Among crystals that contain yttrium, a crystal with a given formation energy

Which of 12 crystals that contain yttrium has a formation energy of −1.4932 eV/atom, within 0.0500 eV/atom? The formation energy is calculated with PBE in VASP 6.6.1 for one candidate at a time.

Listed below is the mean atomic mass of every candidate, which is known in advance.

```
candidate,structure,mean atomic mass (u)
Y6Al7Fe16,Fm-3m,55.72
Y2AlInN4,Cm,46.96
Y6Ni16Si7,Fm-3m,57.56
Y2ZnRh,P4/mmm,86.53
Y4As2Te3,P-43m,98.70
YMgInAu,F-43m,106.25
YScIn2N4,I4/mmm,52.44
YScAl2O6,P2_1/c,28.38
Y3Ni3Sb4,I-43d,92.98
YSc6N7,Immm,32.62
YScAlN3,P3m1,33.81
YNi4Si2,P4_2/mnm,54.26
```

For crystals that contain yttrium, earlier results indicate that the formation energy is mostly higher where the mean atomic mass is higher. The search uses this as a guide. First comes YSc6N7, with a formation energy of −1.8590 eV/atom. Next, because the value is too low, comes YScIn2N4, whose mean atomic mass of 52.44 u is higher. Its result is −0.7004 eV/atom. Linear estimation from the last two results suggests a mean atomic mass of about 38.88 u. Nearest among those left is YScAlN3, with 33.81 u, which gives −1.4613 eV/atom. The crystal thus meets the target within the tolerance, and the search ended.